The question here is which biaxial strain in the (0001) plane gives Sr2TlAsI2 (P-6m2) a minimum direct gap of 1.18 eV, within 0.01 eV. It is answered by a series of HSE06 calculations in VASP. The atomic positions and cell shapes were optimized in advance with another method, PBE. Calculations are available only at the settings 0, +0.75, +1.5 and +2.25 %.

The first run, at 0 %, gives 1.09 eV. The result of the first run, made at an end of the range, is too low. Only settings on one side are left, and +0.75 % comes next, giving 1.14 eV. A linear estimate from the last two results places the target near +1.35 %. The closest setting that can be used is +1.5 %, and it yields 1.18 eV. Since this value is within the tolerance of the target value, no further runs are needed.